Which of the crystals that contain selenium has the wanted basal-plane thermal expansion coefficient at 300 K

One candidate at a time, PBEsol runs in Quantum ESPRESSO look for a crystal among 9 crystals that contain selenium with a basal-plane thermal expansion coefficient at 300 K of 6.99 ×10⁻⁶/K, within 1.00 ×10⁻⁶/K. The table lists the formation energy of each candidate, as known from earlier calculations.

```
candidate        formation energy (eV/atom)
CdHgSeS (P3m1)                      -0.3689
RbScSe2 (R-3m)                      -1.6084
CdSe (wurtzite)                     -0.5556
KLiSe (P4/nmm)                      -1.2209
ZnCdSe2 (P3m1)                      -0.5832
RbLiSe (P4/nmm)                     -1.1999
NaLiSe (P4/nmm)                     -1.1676
TiSiSe (P4/nmm)                     -0.9647
CsLiSe (P4/nmm)                     -1.2139
```

For crystals that contain selenium, earlier results suggest that the basal-plane thermal expansion coefficient at 300 K is mostly smaller where the formation energy is higher, so the choice follows the formation energy.

The first candidate, RbLiSe, gives 29.45 ×10⁻⁶/K.

This is too high. The next candidate should have a higher formation energy. CdSe, at -0.5556 eV/atom, gives 3.82 ×10⁻⁶/K.

From the last two results, a straight line points to a formation energy near -0.6353 eV/atom. ZnCdSe2 is nearest among those left, with -0.5832 eV/atom, and gives 6.37 ×10⁻⁶/K.

This is the crystal that was wanted, and the search ends.